PBEsol calculations in Quantum ESPRESSO, one candidate at a time, seek a longitudinal speed of sound of 3.4 km/s (within 0.1 km/s) among 13 crystals that contain cadmium. Known mean atomic mass of the candidates:

```
candidate         structure  mean atomic mass (u)
Cd4TeS3                P3m1                  84.2
CdO               rock salt                  64.2
MgCdO2                  R3m                  42.2
ZrCd3            Cu3Au type                 107.1
Cd2HgS3                P3m1                  86.9
Cd3Te2S                P3m1                 104.1
Cd6Te5S                P31m                 112.0
Ca3Tl2Cd              P-3m1                 106.9
BaCd2P2               P-3m1                  84.8
CdCoO2               P4/mmm                  50.8
InCdAsS                 R3m                  83.6
CsCdH3     cubic perovskite                  49.7
K4CdSb2                R-3m                  73.2
```

For crystals that contain cadmium, earlier results link a higher mean atomic mass mostly to a lower longitudinal speed of sound. The search uses this to choose candidates. For Ca3Tl2Cd, the first candidate, the longitudinal speed of sound is 3.2 km/s. This is too low, so a crystal with a lower mean atomic mass comes next: Cd2HgS3, with 86.9 u. It gives 3.8 km/s. A straight line through the last two results puts the target at a mean atomic mass of about 100.2 u. Of those left, Cd3Te2S comes nearest (104.1 u) and gives 3.4 km/s. This crystal meets the target 3.4 km/s within the tolerance and ends the search after three runs.